The task is to find the share of In replaced by Al at which InSe (rock salt) has a density of 5.68 g/cm³, within 0.10 g/cm³, using SOGGA in VASP. Calculations are available only at the following settings: 0, 25, 50, 75 and 100 %.

The search begins at 100 %, with a result of 4.53 g/cm³.

Since the first run sat at the edge of the available settings and fell short, the next run uses 50 % from the remaining side. The result is 5.67 g/cm³. The target of 5.68 g/cm³ is thus met within the tolerance, and the search stops here.